Question: for which strain along [001] under uniaxial stress is the density of FeCoB2 (P2_1/m) equal to 7.248 g/cm³, within 0.007 g/cm³? I settle it with calculations at the MACE-MPA-0 level in MACE 0.3.16. For the calculations, I am limited to 0, +1.5, +3 and +4.5 %.

A first run at 0 % yields 7.297 g/cm³. The result is too high. I know that stretching a crystal usually lowers its density, so the next setting is +3 %. It gives 7.206 g/cm³. The straight line through the last two runs crosses the target at about +1.6 %. I therefore calculate at +1.5 %, the nearest setting, which yields 7.250 g/cm³. The result lies within the tolerance, and I end the search.